**Selecting one of the crystals with the spinel structure that contain oxygen by its lattice thermal conductivity at 300 K**

Among 8 crystals with the spinel structure that contain oxygen, one is sought whose lattice thermal conductivity at 300 K lies within 1.0 W/(m K) of 25.7 W/(m K). Each candidate is calculated in turn with PET-OMAD-S in UPET 0.3.1. Already available for all candidates is the mean atomic mass, tabulated below.

```json
[
  {"candidate": "Li2MoO4", "mean atomic mass (u)": 25},
  {"candidate": "MgAl2O4", "mean atomic mass (u)": 20},
  {"candidate": "Na2MoO4", "mean atomic mass (u)": 29},
  {"candidate": "ZnGa2O4", "mean atomic mass (u)": 38},
  {"candidate": "Mg2TiO4", "mean atomic mass (u)": 23},
  {"candidate": "Mg2SiO4", "mean atomic mass (u)": 20},
  {"candidate": "K2MoO4", "mean atomic mass (u)": 34},
  {"candidate": "ZnIn2O4", "mean atomic mass (u)": 51}
]
```

Among crystals with the spinel structure that contain oxygen, earlier calculations indicate that a higher mean atomic mass usually goes with a lower lattice thermal conductivity at 300 K, and the search is guided accordingly.

1. First to be calculated is Li2MoO4, with 1.8 W/(m K).
2. The result falls short of the target. The next candidate therefore has a lower mean atomic mass: MgAl2O4 (20 u), which gives 30.2 W/(m K).
3. Too high. Moving to a higher mean atomic mass, the search takes Mg2TiO4, whose mean atomic mass is 23 u, and obtains 27.2 W/(m K).

No crystal was found to meet the target of 25.7 W/(m K). According to the rule governing the search and the values obtained so far, the required mean atomic mass lies between 23 u and 25 u, and none of the untried candidates lies within that span. Closest recorded value: 27.2 W/(m K), for Mg2TiO4.